**Locating a crystal with a specified effective electron mass among crystals that contain oxygen**

Among 12 crystals that contain oxygen, we look for one whose effective electron mass lies within 0.01 mₑ of 0.39 mₑ. The calculations use Quantum ESPRESSO at the PBEsol level, one candidate at a time.

Earlier calculations give the following values of band gap for the candidates.

| candidate | band gap (eV) |
|---|---|
| MgBeO2 (P3m1) | 4.525 |
| BaCaTi2O6 (Cmcm) | 1.927 |
| Sr3ZrHf2O9 (P4/mmm) | 3.483 |
| Al3AsP2O12 (C2) | 4.499 |
| CaSb2O6 (P-31m) | 2.808 |
| MgZn4O5 (R3m) | 0.919 |
| ZrPb2O4 (I4/mmm) | 1.824 |
| K2NbBiO6 (Fm-3m) | 0.396 |
| Cs2HgS2O6 (R-3m) | 1.525 |
| Na2BeSiO4 (Pc) | 4.536 |
| LaScHf2O7 (C2/c) | 4.144 |
| Ba2ScBiO6 (R-3) | 1.784 |

The choice of candidate is guided by earlier results for crystals that contain oxygen: in these, the band gap and effective electron mass mostly rise together, so a larger band gap points to a larger effective electron mass.

The search starts with LaScHf2O7. Its effective electron mass comes out at 0.58 mₑ. Too high. The next choice is CaSb2O6, whose band gap of 2.808 eV is smaller, and it yields 0.39 mₑ. This is the crystal the search was looking for, so it ends here.